At which biaxial strain in the (0001) plane does the band gap of GaInP2 (P3m1) reach 0.478 eV, within 0.010 eV? This is determined here through PBEsol calculations in ABINIT 10.8.3. Only the settings -1.5, -0.75, 0, +0.75 and +1.5 % are accessible to the calculations.

Starting at -0.75 %, the value obtained is 0.641 eV.

The first value lies above the target. To determine which way to proceed, a second calculation is made at -1.5 %, giving 0.679 eV.

The previous step having gone the wrong way, the run at 0 %, on the opposite side, follows. It returns 0.592 eV.

On a linear estimate from the last two runs, about +1.97 % is required. The run at +1.5 %, closest to this, gives 0.485 eV.

This lies within the tolerance, and the search ends here.